# Screening crystals that contain silicon for a target effective hole mass

Target: an effective hole mass of 0.497 mₑ, within 0.040 mₑ. Candidates: 13 crystals that contain silicon. Method: PBEsol in ABINIT, one candidate at a time.

The following table gives the known band gap of the candidates. All values are from earlier calculations.

| candidate | structure | band gap (eV) |
|---|---|---|
| ZrSiC2 | Cm | 0.417 |
| ZrHfSi2O8 | I-4 | 4.362 |
| HfNiSi | half-Heusler | 0.721 |
| Si3PbC4 | P-43m | 2.010 |
| Si3Sn2C5 | R3m | 0.719 |
| Si3SnO8 | C2/m | 3.336 |
| SiGe2SnO8 | P-1 | 1.793 |
| Ti3SiC4 | P-43m | 0.619 |
| ZrSiO4 | P2_12_12 | 3.086 |
| HfSi2SnO8 | Immm | 2.516 |
| SiGeO4 | P-42_1m | 3.028 |
| Si2GeSnO8 | Cmm2 | 2.417 |
| Si4SnC5 | Imm2 | 0.806 |

For crystals that contain silicon, earlier results link the two properties. Those with a larger band gap mostly have a larger effective hole mass. The next candidate is chosen on this basis.

1. First we calculate Si3PbC4. The effective hole mass is 0.613 mₑ.
2. Too high. We pick a candidate with a smaller band gap, SiGe2SnO8 (1.793 eV). The result is 1.356 mₑ.
3. SiGe2SnO8 goes the wrong way. The band gap alone does not decide the result. We continue. Since the value was above the target, the search moved to a smaller band gap with ZrSiC2, at 0.417 eV, which gave 0.502 mₑ.

The search is complete. This is the crystal it was looking for.